The aim is to find the strain along [100] under uniaxial stress at which Co2NiSi6 (I4/mmm) attains a transverse strain of 0.70 %, to within 0.07 %. Calculations with MACE-MPA-0 in MACE provide the answer. Runs are available at -2, -1, +1 and +2 % and at no other settings.

A first run at +2 % returns -0.62 %. The search now has a value that is too low. Because a crystal that is stretched in one direction usually shrinks across it, it turns to -1 %, and this run produces 0.35 %. Drawing a straight line through the two latest results puts the target near -2.1 %. At -2 %, the closest setting on offer, the result is 0.71 %. This is within the tolerance of the target value, so the search ends.